At which pressure does BaSrTi2Se6 (P4/mmm) have a mean nearest-neighbour distance of 2.6984 Å? A deviation of up to 0.0050 Å is accepted. The search uses PBE calculations run in VASP. No runs can be made at settings other than 0, 2, 4 and 8 GPa.

Run 1: 8 GPa. Result: 2.6355 Å.

Status: the value is too low. Known relation: pressure usually brings the atoms closer together. Next setting: 4 GPa. Result: 2.6769 Å.

By a straight line through the last two points, the target lies near 1.9 GPa. 2 GPa is the nearest setting available. It yields 2.7012 Å.

This matches the target of 2.6984 Å closely enough. The search ends.